### Crystals that contain mercury screened for minimum direct gap

The search looks among 13 crystals that contain mercury for one with a minimum direct gap of 1.293 eV ± 0.090 eV. Candidates are calculated one by one with r2SCAN in the unnamed code. Already available is the mean atomic mass of every candidate, as shown below.

```
candidate,structure,mean atomic mass (u)
Zn5Hg2Te6Se,Imm2,112.33
Zn3HgSeS3,P3m1,71.49
ZnHgPbTe3,Imm2,142.66
MgHgTe2,I-42d,120.02
HgCdTe2,Pmc2_1,142.05
Cu2HgSiSe4,I-42m,83.96
Cd5HgSeS5,P31m,83.49
Mg3HgTe4,P-43m,97.99
Cd3HgSe4,P3m1,106.71
MgHgTe2,R3m,120.02
HgSO4,F-43m,49.44
Cd2HgSeS2,Imm2,94.75
HgPb2F6,I4/mmm,81.00
```

Earlier results for crystals that contain mercury show that those with a higher mean atomic mass mostly have a smaller minimum direct gap. This guides the choice of candidates.

The search begins with ZnHgPbTe3, which gives 1.141 eV.

The result falls short of the target. Moving to a lower mean atomic mass, we take HgCdTe2 (142.05 u), which gives 0.333 eV.

The result for HgCdTe2 departs from the expected trend, which shows that the mean atomic mass is only a rough guide. The search proceeds. Since the value is below the target, the next candidate has a lower mean atomic mass: Zn5Hg2Te6Se at 112.33 u, giving 0.822 eV.

The last two results, on a straight line, place the target near a mean atomic mass of 83.70 u. We take Cd5HgSeS5, the closest of the rest at 83.49 u, and obtain 1.183 eV.

Linear estimate from the last two results: a mean atomic mass of about 74.70 u. Nearest remaining candidate: Zn3HgSeS3 (71.49 u). Result: 1.258 eV.

This crystal meets the target of 1.293 eV, and the search stops here.